The task is to find a pressure for Na2S (antifluorite). At that pressure, the lattice parameter a should be 6.33 Å, within 0.02 Å. Calculations with PBEsol in ABINIT answer this. The settings at which a calculation may be performed are restricted to 0, 1.5, 3 and 6 GPa.

The first result is 6.52 Å. It comes from the run at 0 GPa. So far the result was too high. It is known that pressure usually shortens the lattice parameters. That pointed to 3 GPa as the next setting. The run gave 6.34 Å. The value is close enough to the target. No further runs are needed.